Our aim was to locate the biaxial strain in the (0001) plane at which ZnSe (wurtzite) has an in-plane stress of 0.8 GPa, allowing a deviation of 0.2 GPa, and we did this through a series of PET-MAD-S 1.6 calculations in UPET. The calculations could only be carried out at -1.5, -0.75, +0.75 and +1.5 %, so the answer has to be read from these settings.

At -0.75 %, the first calculation returned -1.0 GPa. Since more stretching needs more tensile stress, and the value found so far was too low, the search shifted to +0.75 %, where the result was 0.9 GPa. This lies within the tolerance, so the search ended here after two runs.